## Finding the strain along [111] under uniaxial stress that gives ZnTe (zinc blende) the right volume per atom

To settle which strain along [111] under uniaxial stress yields a volume per atom of 28.05 Å³ for ZnTe (zinc blende), within 0.01 Å³, a series of PBEsol calculations was run in the unnamed plane-wave code. Runs are available at 0, +0.5, +1 and +1.5 % and at no other settings.

A first calculation at 0 % yields 27.90 Å³.

So far the result is too low. Physics offers a guide here: stretching a crystal usually gives it more volume. Following that hint, the next run uses +1 % and yields 28.05 Å³. That is within the tolerance, so the search ends there, after two runs.